The question here is at which strain along [001] under uniaxial stress the uniaxial stress of Ti4Si3Ge (Fmmm) reaches 2.163 GPa, within 0.200 GPa. I answered it with PBEsol calculations in VASP. Only a fixed set of settings could be run, namely -2.4, -1.2, +1.2 and +2.4 %.

At -1.2 %, the first calculation yielded -1.112 GPa. It is known that more stretching needs more tensile stress. Because the current value was too low, this pointed to +1.2 % as the next setting, and the run there gave 1.166 GPa. From a straight line through the previous two runs, I estimated about +2.3 %. The nearest setting available was +2.4 %, where the value came out as 2.239 GPa. This is within the tolerance, so the search ended there after three runs.